**Search over strain along [001] under uniaxial stress for a target volume per atom of Ta2MoC3 (C2/m)**

Runs with PBEsol in VASP were carried out on Ta2MoC3 (C2/m) to find the strain along [001] under uniaxial stress that gives a volume per atom of 10.75 Å³, within 0.01 Å³. The choice of setting is confined to -1.5, -0.75, 0, +0.75 and +1.5 %, as runs cannot be performed anywhere else.

A first run was made at 0 %, giving 10.71 Å³.

It is known that stretching a crystal usually gives it more volume. As the current value is too low, +0.75 % is chosen for the next run, and a value of 10.75 Å³ is obtained. As the target is reached within the tolerance, the search is stopped. Two runs were made in all.